**Identifying crystals of three elements with a target formation energy**

Among 16 crystals of three elements, we seek one with a formation energy of -0.87 eV/atom to within 0.09 eV/atom, calculating the formation energy with r2SCAN+rVV10 in the unnamed code for one candidate at a time. Previously computed values of the mean nearest-neighbour distance are collected for all candidates in the following table.

```
candidate   structure  mean nearest-neighbour distance (Å)
GaAg6Sn         P-6m2                               2.8902
Co2Ru3Si10     I4/mmm                               2.3518
Ge3N2O3          Cmcm                               1.8850
YAl5N6           C2/m                               2.0327
AlGa3O6            R3                               1.8974
Al3NiAg2       P4/mmm                               2.6248
Cd3TeS2        I4/mmm                               2.6802
TiFeCl6            R3                               2.3774
Ti2InW         P4/mmm                               2.7720
Sc2GeSe4          R3m                               2.6228
ZrNiGe         P6_3mc                               2.4939
HfTiCl8            P2                               2.3147
MoTeSe         P6_3mc                               2.5991
InCuPd2        P4/mmm                               2.7344
V2Cd2O7          C2/m                               1.7992
GaBP2           P-6m2                               2.0792
```

Previous results for crystals of three elements reveal a positive correlation: those with a larger mean nearest-neighbour distance mostly exhibit a higher formation energy. This informs the order of evaluation.

The initial calculation, for GaAg6Sn, returns a formation energy of 0.02 eV/atom.

Since the result lies above the target, the next candidate should have a smaller mean nearest-neighbour distance. The choice is MoTeSe (2.5991 Å), giving -0.51 eV/atom.

Joining the two most recent results with a straight line indicates a mean nearest-neighbour distance of roughly 2.4014 Å. TiFeCl6, at 2.3774 Å, is the closest remaining choice and returns -1.61 eV/atom.

A straight line through the last two results places the target at a mean nearest-neighbour distance of about 2.5265 Å. Of the remaining candidates, ZrNiGe (2.4939 Å) comes closest and gives -0.85 eV/atom.

The result agrees with -0.87 eV/atom within the tolerance, so this crystal is the one sought.